## Finding the strain along [11-20] under uniaxial stress that sets the band gap of Se (P3_121)

For Se (P3_121), the strain along [11-20] under uniaxial stress is changed until the band gap is 1.158 eV, within 0.005 eV. All runs are done with r2SCAN+D3(BJ) in GPAW. Only the values 0, +1.5, +3 and +4.5 % can be sampled in the calculations.

The search begins at 0 %, which gives 1.066 eV. Run one used the outermost setting, and the value came out too low. The remaining settings are all on one side. The search moved to +3 %. This run gave 1.124 eV. From a straight line through the last two points, the target lies at about +4.8 %. The run at +4.5 % gives 1.158 eV. The value is within the tolerance. No further runs are needed. The search took three runs.